## Which biaxial strain in its plane brings the electron affinity of PbPS3 (single layer) to a set value?

Which biaxial strain in its plane gives PbPS3 (single layer) an electron affinity of 4.2 eV, to within 0.1 eV? Runs with HSE06 in VASP 6.6.1 settle the question. You start from structures that were already relaxed with PBE. You can run the calculation only at 0, +1, +2 and +4 %.

The search begins at 0 %, which gives 3.8 eV. Since the first run sits at an end of the available range and falls short of the target, the search continues on the one side that is left. The next run uses +2 % and gives 4.0 eV.

From a linear estimate, the target lies at about +4.0 %. You run the nearest setting, +4 %, which gives 4.3 eV. This lies within the tolerance, so the search stops.